Of 15 crystals that contain aluminium, one was sought with a density of 3.43 g/cm³, within 0.06 g/cm³. The density was calculated candidate by candidate, using GFN1-xTB in tblite. Candidates, with their mean atomic mass already known:

```
candidate      structure  mean atomic mass (u)
AlB5As2P4             Cm                    30
Al2Ga3InP6            Pm                    47
Al5GaP6            P-4m2                    33
Al2In2AsP3          P3m1                    56
Al2Ga4As5P          P3m1                    62
Al5In3P8              Cm                    45
Al2In2AsP3           R3m                    56
Al3In4As4P3          R3m                    67
Al2Ga3InAs4P2         Pm                    62
GaAl3As4              Cm                    56
Al3Ga2As2P3           Cm                    46
Al2Ga2InAs4P          Cm                    64
AlGaIn3P5            R3m                    60
Al3Ga2As5             C2                    60
AlB3P2N2              Cm                    19
```

Earlier results for crystals that contain aluminium showed that those with a higher mean atomic mass mostly had a higher density. This guided the choice of candidates. First candidate: Al5GaP6. Its density came out as 2.50 g/cm³. Below target, so the search went to Al2In2AsP3 (P3m1), whose mean atomic mass of 56 u is higher. Result: 3.94 g/cm³. Linear estimate from the last two results: target at a mean atomic mass of about 48 u. Closest remaining candidate was Al2Ga3InP6 (47 u). Result: 3.46 g/cm³. The value fell within the tolerance, so the search ended with this crystal.